On the share of Te replaced by S required for a given mean nearest-neighbour distance of Bi2Te2Se (single layer)

For Bi2Te2Se (single layer), the share of Te replaced by S is sought at which the mean nearest-neighbour distance comes to 2.86 Å, within 0.01 Å. Each run is a calculation with PBE in GPAW 26.7.0. The set of settings at which calculations were possible is limited to 0, 16.7, 50, 83.3 and 100 %.

The search begins at 16.7 %, where the value obtained is 3.02 Å. Being too high, the first value calls for a second run, since the appropriate direction cannot be inferred from one result. At 0 %, the value is 3.04 Å. This step proved to be in the wrong direction, and the next calculation is made on the other side, at 83.3 %. The value obtained is 2.86 Å. With this result inside the tolerance, the search is complete after three runs.